For IrSi (Pnma), the mean nearest-neighbour distance depends on the shear strain between [100] and [010]. The aim is a mean nearest-neighbour distance of 2.4061 Å, within 0.0010 Å. We calculate it with PBE in the unnamed code. Calculations are available only at the following settings: 0, +2.25, +4.5 and +6.75 %.

A first calculation at 0 % yields 2.4232 Å. The value from the first run is too high. That run used the outermost setting, so nothing lies further in that direction. We therefore turn to +2.25 %, and obtain 2.4153 Å. A linear estimate from the last two results points to about +4.9 %. We take the closest setting, +4.5 %, and obtain 2.4063 Å. That value falls within the tolerance, and the search stops here.

The following table summarises the runs. The order is that in which they were carried out.

```
strain (%),mean nearest-neighbour distance (Å)
0,2.4232
2.25,2.4153
4.5,2.4063
```